Screening crystals of space group Fd-3m by maximum zone-centre phonon frequency without LO shift

There are 8 crystals of space group Fd-3m to choose from, and the one wanted has a maximum zone-centre phonon frequency without LO shift of 619.14 cm⁻¹, to within 20.00 cm⁻¹. Its maximum zone-centre phonon frequency without LO shift is found by calculations with SevenNet-0 in SevenNet, done for one candidate after another. The bulk modulus of each candidate is already known from earlier calculations and is listed in the table below.

```
candidate	bulk modulus (GPa)
MgMnSe2	62.6
Sc2Zr2O7	174.7
Lu2Hf2O7	180.6
Zn3O4	147.4
Ge3As4	65.8
Ti2Sb2O7	167.0
Hf2Sb2O7	160.3
Lu2Zr2O7	174.0
```

The choice of candidates was guided by a trend seen in earlier results for crystals of space group Fd-3m: those with a higher bulk modulus mostly have a higher maximum zone-centre phonon frequency without LO shift.

Starting with MgMnSe2, the maximum zone-centre phonon frequency without LO shift comes out as 237.54 cm⁻¹.

This is too low, so the next candidate has a higher bulk modulus: Zn3O4, with 147.4 GPa. It gives 560.46 cm⁻¹.

A linear estimate points to a bulk modulus of about 162.8 GPa. Among the remaining crystals, Hf2Sb2O7 is closest (160.3 GPa). For it, 764.80 cm⁻¹ is found.

At this point the search has to end. The results so far, read together with the rule we followed, point to a bulk modulus somewhere between 147.4 GPa and 160.3 GPa, but there is no candidate left to try in that interval. Of the three runs, the one for Zn3O4 came nearest, giving 560.46 cm⁻¹.